Calculations with PET-OMat-S+D3(BJ), run in UPET, were set up to find the strain along [1-100] under uniaxial stress at which the volume per atom of GaAlSb2 (P3m1) reached 29.23 Å³, give or take 0.01 Å³. Only a fixed set of settings was available for the simulations: 0, +0.5, +1 and +1.5 %.

The first run, at 0 %, gave 29.02 Å³. With the current value too low, the search drew on a basic fact: stretching a crystal usually gives it more volume. Following it, the next run was made at +0.5 % and gave 29.10 Å³. The last two runs, joined by a straight line, pointed to roughly +1.31 %. At +1.5 %, the closest setting on offer, the result was 29.23 Å³. This matched 29.23 Å³ closely enough, and the search was complete.

The table below lists every run described above, in the order in which it was made.

```json
[
  {"strain (%)": 0, "volume per atom (Å³)": 29.02},
  {"strain (%)": 0.5, "volume per atom (Å³)": 29.10},
  {"strain (%)": 1.5, "volume per atom (Å³)": 29.23}
]
```